At which biaxial strain in the (11-20) plane does the in-plane stress of ZnCd3Se2S2 (R3m) reach 1.448 GPa, to within 0.300 GPa? Calculations with PBEsol in VASP 6.6.1 can answer that. The calculations can only be run at a fixed set of settings: -3, -1.5, +1.5 and +3 %.

To begin with, a calculation at +3 % yields 2.731 GPa.

The result so far is too high, and physics points the way: more stretching needs more tensile stress. Moving accordingly to +1.5 % gives 1.378 GPa. That meets the target within the tolerance, so no further runs are needed.